Tuning the volume per atom of Si2GeC (P3m1) by strain along [0001] under uniaxial stress

The strain along [0001] under uniaxial stress is sought at which the volume per atom of Si2GeC (P3m1) comes to 15.53 Å³, to within 0.02 Å³. Runs use LAK with VASP 6.6.1. The entries for this crystal cover -3.6, -2.4, -1.2 and 0 % and no other settings.

A first calculation at 0 % yields 15.66 Å³.

The value so far is too high. Since stretching a crystal usually gives it more volume, the next run uses −2.4 %, which gives 15.40 Å³.

By linear estimate from the last two runs, the target lies near −1.2 %. The run at −1.2 %, the closest setting available, gives 15.53 Å³.

This satisfies the tolerance. No more settings are tried.